For MgTe (wurtzite), we search for the biaxial strain in the (0001) plane at which the mean nearest-neighbour distance equals 2.8266 Å within 0.0004 Å. All runs use PBE in VASP 6.6.1. The set of possible settings consists of -1, 0, +1 and +2 % and nothing in between.

At −1 %, the first calculation yields 2.8033 Å. We know that stretching a crystal usually moves its atoms apart. With the current value too low, this points to +1 %, which yields 2.8253 Å. Still short of the target, we step further to +2 %, which returns 2.8275 Å. Neither +1 % nor +2 % gives a result within the tolerance, although the target 2.8266 Å lies between them and no setting exists in between. The best available choice is +2 %, with 2.8275 Å. A linear estimate puts the target near +1.6 %.